Which biaxial strain in the (0001) plane brings the maximum zone-centre phonon frequency without LO shift of NbN (NiAs type) to 664.3 cm⁻¹? We accept results within 0.9 cm⁻¹. Each run is done with VASP at the PBEsol level. The list of possible settings is fixed: -1, -0.5, 0, +0.5 and +1 %. Runs at other settings are not possible.

Starting point: 0 %. This gives 661.7 cm⁻¹. We are below the target. With one point the direction is unclear, so the next run is at -1 %. It yields 670.9 cm⁻¹.

A linear estimate from the last two points puts the target near -0.28 %. We run -0.5 %, the closest setting. It gives 666.2 cm⁻¹. No setting reaches the target of 664.3 cm⁻¹. The results for -0.5 % and 0 % lie on either side of it. Neither is within the tolerance. The closest is -0.5 %, with 666.2 cm⁻¹. A straight line between the two results reaches the target at about -0.29 %.